Which biaxial strain in the (001) plane gives Ni3Cu3Sn2 (Pm) the strain normal to the plane I wanted

At what biaxial strain in the (001) plane does Ni3Cu3Sn2 (Pm) reach a strain normal to the plane of -1.37 %, within 0.30 %? I worked it out with PET-OMat-S calculations in UPET 0.3.1. For this I'm restricted to runs at -3, -1.5, +1.5 and +3 %.

At +3 % the first calculation gives -2.43 %.

At this point the value is too low. Since a crystal that is stretched in a plane usually gets thinner across it, I moved to +1.5 %, which gave -1.35 %. That meets the target within the tolerance, after two runs.